The task is to determine the biaxial strain in the (0001) plane that brings the density of HfSe2 (CdI2 type) to 7.947 g/cm³ ± 0.020 g/cm³, by calculations with PBE+D3(BJ) in VASP 6.6.1. Results can be obtained at -3, -2, -1 and 0 %, but not at intermediate settings.

Run one is made at 0 % and gives 7.692 g/cm³.

The current result is too low, and stretching a crystal usually lowers its density. This points to -2 % as the next setting. The run there gives 7.952 g/cm³.

This meets the tolerance. The search is complete.

Interpolation between the runs gives about -1.96 % for a value of exactly 7.947 g/cm³.